A target maximum zone-centre phonon frequency without LO shift among crystals of space group P3m1

The task: find one of 15 crystals of space group P3m1 whose maximum zone-centre phonon frequency without LO shift is 213 cm⁻¹, within 30 cm⁻¹. We calculate candidates one by one with PET-OMAD-S in UPET.

Earlier work gives us the bulk modulus for all candidates. The table collects them.

<table>
<tr><th>candidate</th><th>bulk modulus (GPa)</th></tr>
<tr><td>TaNb4CN4</td><td>293</td></tr>
<tr><td>Cu2AuI3</td><td>46</td></tr>
<tr><td>AlGa5In2P8</td><td>74</td></tr>
<tr><td>Al3GaP2N2</td><td>109</td></tr>
<tr><td>ZnSiN2</td><td>182</td></tr>
<tr><td>ZrTa3Nb4N8</td><td>292</td></tr>
<tr><td>SiSnC2</td><td>163</td></tr>
<tr><td>Zn2CdTeSe2</td><td>53</td></tr>
<tr><td>Ga2InBiAs2</td><td>50</td></tr>
<tr><td>Zr2Si4Ge3C3</td><td>106</td></tr>
<tr><td>Si5Ge4Sn3C4</td><td>97</td></tr>
<tr><td>TaSi3Ge3C</td><td>101</td></tr>
<tr><td>TiTaCN</td><td>275</td></tr>
<tr><td>ZrW2MoN4</td><td>323</td></tr>
<tr><td>HfV2SiC4</td><td>180</td></tr>
</table>

We draw on earlier results for crystals of space group P3m1. In these, a higher bulk modulus mostly means a higher maximum zone-centre phonon frequency without LO shift. That steers the choice.

1. Candidate one is ZnSiN2. The calculation gives 1004 cm⁻¹.
2. Too high. Ga2InBiAs2 has a lower bulk modulus, 50 GPa. Its result is 241 cm⁻¹.

This is within the tolerance of the target, and the search stops after two runs.